The aim of this part of the work was to locate the biaxial strain in the (001) plane for which the density of In3AsP2 (Cm) equals 5.26 g/cm³ within a tolerance of 0.01 g/cm³. The calculations were carried out with PBEsol in VASP 6.6.1. Since runs are possible only at -3, -2, -1 and 0 %, the answer is restricted to these values.

An initial calculation at -2 % yields 5.20 g/cm³. It is known that stretching a crystal usually lowers its density. As the current result was too low, this pointed to -3 % as the next setting, and the run there gave 5.26 g/cm³. The result is thus within the tolerance, and the search concluded after two runs in total.